From a set of 11 crystals of space group Fdd2, a crystal with a band gap of 5.282 eV (tolerance 0.200 eV) is sought. The calculations are carried out with PBE in VASP, for one candidate at a time. Each candidate is listed below with its previously known mean atomic mass.

```
candidate   mean atomic mass (u)
CoCuSb4                   101.59
PtF4                       54.21
RbPH2O4                    22.81
Na2ZnSi2O6                 23.96
ZrSiGe                     63.98
LiMnPO4                    22.41
Ba6SiGeI4                 119.36
In2TeS                     97.32
TiP2S6                     33.58
GeS2                       45.58
CoAg                       83.40
```

In earlier results for crystals of space group Fdd2, those with a higher mean atomic mass have, for the most part, a smaller band gap. The selection of candidates takes this into account. The search begins with CoAg, for which the calculated band gap is 0.000 eV. Too low. The search turns to RbPH2O4, whose mean atomic mass of 22.81 u is lower, and finds 5.183 eV. This lies within the tolerance around the target of 5.282 eV, so this crystal is the one sought. The search required two runs.